Locating the strain along [001] under uniaxial stress at which Sn2Bi2O7 (Fd-3m) attains a given density

The aim was to find the strain along [001] under uniaxial stress for which Sn2Bi2O7 (Fd-3m) has a density of 8.26 g/cm³, to a tolerance of 0.01 g/cm³. Calculations were carried out with MACE-MPA-0 in MACE. Runs are available at -2, -1, 0, +1 and +2 % and at no other settings.

The search started at -2 %, where the value obtained was 8.37 g/cm³. The value obtained so far was too high. Since stretching a crystal usually lowers its density, the next run used -1 %, which gave 8.33 g/cm³. The last two results, joined by a straight line, point to about +0.8 %. A calculation at the nearest available setting, +1 %, gave 8.26 g/cm³. The result is within the tolerance, and no further runs were needed. In total the search took three runs.

A complete record of these runs, given in the order in which they were performed, appears in the table below.

```
strain (%)  density (g/cm³)
-2                     8.37
-1                     8.33
1                      8.26
```